Locating a wanted Young's modulus among crystals of space group Pm that contain tin

The question addressed here is which of 16 crystals of space group Pm that contain tin has a Young's modulus of 99.2 GPa, within 10.0 GPa. The Young's modulus is calculated with MACE-MPA-0 in MACE for one candidate at a time. Previous calculations supply the volume per atom of all candidates considered here, which are listed in the following table.

```
candidate      volume per atom (Å³)
NiCu3Au2Sn2                  15.877
NiCu3Ag2Sn2                  15.813
Si5Sn                        22.744
Si2SnN4                      12.423
Ni3Ag3Sn2                    16.275
Au3Pd5Sn8                    21.883
Si5SnC6                      11.411
Ti2SnPb3O9                   14.716
NiCuAg4Sn2                   17.490
HfSi2SnO8                    10.223
CuSnO2                       13.692
Mg2Sn2SeS3                   22.442
SnPbTeS                      32.494
Sn2Pb2Te2SeS                 31.278
Cu3Ag3Sn2                    16.941
NaLiLa2Sn4O12                13.138
```

Among crystals of space group Pm that contain tin, a larger volume per atom has mostly gone together with a lower Young's modulus in earlier results, which provides a guide for the search. Starting with Cu3Ag3Sn2, the calculation gives a Young's modulus of 58.2 GPa. The result is too low, so a candidate with a smaller volume per atom is needed, and Ti2SnPb3O9, at 14.716 Å³, gives 95.4 GPa. This is accordingly the crystal that the search set out to find.